For Bi2SeO5 (Aem2), which biaxial strain in the (100) plane brings the mean nearest-neighbour distance to 1.950 Å, within 0.001 Å? Each trial is a PET-OMat-S+D3(BJ) calculation in UPET. The available settings are -4.5, -3, -1.5 and 0 %. There are no runs at any other setting.

The first run is at 0 % and gives 1.966 Å. Current value: too high. The physics says that stretching a crystal usually moves its atoms apart, so the next setting is -1.5 %, and it yields 1.962 Å.

The last step helped but fell short, so -4.5 % next. It gives 1.950 Å. So -4.5 % is the answer, with 1.950 Å. We needed three runs.